# Adjusting biaxial strain in the (0001) plane to reach a chosen density in InN (wurtzite)

The question addressed is which biaxial strain in the (0001) plane gives InN (wurtzite) a density of 6.575 g/cm³ to within 0.020 g/cm³. The answer comes from a series of revPBE+D3(BJ) calculations in VASP 6.6.1. The available settings are 0, +1.5, +3 and +4.5 %, and runs at any other setting are not possible.

Starting at 0 %, the workflow obtains 6.798 g/cm³. The latest result is too high. The next setting is taken from the side indicated by the fact that stretching a crystal usually lowers its density, so the search proceeds to +1.5 %, where the value is 6.680 g/cm³.

The linear estimate from the last two runs is about +2.8 %. Taking the nearest available setting, +3 %, the calculation gives 6.569 g/cm³. The result is within the tolerance, so the workflow accepts it and stops the search.